The question is which of 13 crystals of space group I-42m reaches an effective hole mass of 0.198 mₑ, give or take 0.040 mₑ. Each candidate gets its own r2SCAN calculation in VASP 6.6.1.

From earlier calculations we already know the minimum direct gap for every candidate. The table lists them.

```
candidate,minimum direct gap (eV)
ZnAu2SiS4,0.8
Cd4Te3Se,1.1
HfAl2PbO6,3.7
BaZr2PbO6,3.9
RbScTi2O6,2.3
CdAg2SiTe4,0.6
Mg2AlCuSe4,2.0
Na2SrSnS4,3.2
SrHfAl2O6,3.7
KTl2AsO4,1.3
Mg2ScCuS4,2.4
ZrHf2SnSe8,1.1
CdAg2SiS4,1.5
```

Earlier results for crystals of space group I-42m show that those with a larger minimum direct gap mostly have a larger effective hole mass. We can use that to guide the choice.

1. Our first calculation is for KTl2AsO4, and it gives 0.456 mₑ.
2. Since the result is above the target, we pick CdAg2SiTe4 with its smaller minimum direct gap of 0.6 eV. That gives 0.201 mₑ.

This crystal fits, and the search ends after two runs.